This section looks for the pressure at which the lattice parameter a of InNi2 (P6_3/mmc) is 4.2377 Å, within 0.0020 Å. All runs use PBEsol in VASP. Calculations can be carried out only at the following settings: 0, 1.5, 3, 4.5 and 6 GPa.

A first run at 0 GPa yields 4.2494 Å. At this stage the value is too high. Given that pressure usually shortens the lattice parameters, 1.5 GPa is the setting to try next, and it gives 4.2373 Å. Here the result falls within the tolerance, which concludes the search. An interpolation between the runs places exactly 4.2377 Å at about 1.45 GPa.